For Ga7InSe7S (P3m1), we look for the pressure that brings the lattice parameter c to 30.4832 Å, to within 0.1000 Å, using r2SCAN+D3(BJ) calculations in VASP 6.6.1. The available settings are limited to 0, 1.5, 3, 4.5 and 6 GPa.

The search opens with a run at 0 GPa. The result is 32.2303 Å. The current value is too high. It is known that pressure usually shortens the lattice parameters, so 1.5 GPa is the sensible next setting. It gives 31.3643 Å. A straight line through the last two runs reaches the target at about 3.0 GPa. The nearest available setting is 3 GPa, which gives 30.8396 Å. The last two runs, joined by a straight line, suggest about 4.0 GPa. At 4.5 GPa, the nearest setting on offer, the result is 30.4463 Å. That falls within tolerance, which finishes the search in four runs.